# Which of the crystals that contain scandium has the wanted band gap

We look for a crystal among 10 crystals that contain scandium with a band gap of 2.545 eV. A deviation of up to 0.100 eV is accepted. Each candidate is calculated separately with VASP 6.6.1 at the r2SCAN level. The crystal structures were relaxed beforehand with PBE. The mean atomic mass is already known for every candidate. It is listed below.

```
candidate	structure	mean atomic mass (u)
ScPb2BiO6	Imm2	76
Sc2TiBiO6	R3	44
Sc3InN4	Pmmm	38
Sc2AlN3	I-4m2	26
ScTaPb4	F222	176
ScTaH2	Pmmm	57
Sc2AlBiO6	R3	42
ScTaPd2Si2	R3m	82
Sc3GaIn2N6	P31m	43
KScZr2O6	P4/mmm	36
```

Among crystals that contain scandium, a higher mean atomic mass mostly goes with a smaller band gap. This comes from earlier results. It helps us pick the next candidate.

For ScPb2BiO6, the first candidate, we get 1.816 eV.

This is too low. So we pick a crystal with a lower mean atomic mass: Sc2TiBiO6, at 44 u. It gives 0.581 eV.

The rule of thumb fails for Sc2TiBiO6. Its result moved away from the target, so the mean atomic mass is not the whole story. Since the value is too low, we look for a lower mean atomic mass. Sc2AlN3 has 26 u. It gives 2.493 eV.

This is the crystal the search was after. It took three runs to find it.